### Solution: choosing the biaxial strain in the (001) plane that gives SiSn (Cm) its wanted density

Question: which biaxial strain in the (001) plane gives SiSn (Cm) a density of 4.291 g/cm³, within 0.009 g/cm³? It is answered by runs with PBE in CP2K. At settings other than -1, 0, +1 and +2 %, no runs are possible.

Run one is made at 0 % and gives 4.351 g/cm³.

The value so far is too high. Since stretching a crystal usually lowers its density, the next setting is +1 %, which gives 4.291 g/cm³.

Here the result meets the target of 4.291 g/cm³ within the tolerance, and the search is finished.